Calculations with PBE, run in CP2K 2026.2, are used here to find the share of Hf replaced by Zr that brings the band gap of HfO2 (P4_2/nmc) to 4.25 eV within 0.03 eV. The atoms sit where a prior relaxation with PBEsol placed them. The search is confined to 0, 25, 50, 75 and 100 %, as these are the only settings at which runs can be made.

Starting at 25 %, the calculation gives 4.54 eV. With the value too high and no direction yet known, the next calculation goes to 50 %. It returns 4.41 eV. Drawing a straight line through the last two results points to roughly 81 %. The closest setting on offer, 75 %, yields 4.24 eV. Close enough: the search is complete.

For reference, the following table collects each run from the account above, in the order it was done.

```
share replaced (%)  band gap (eV)
25                           4.54
50                           4.41
75                           4.24
```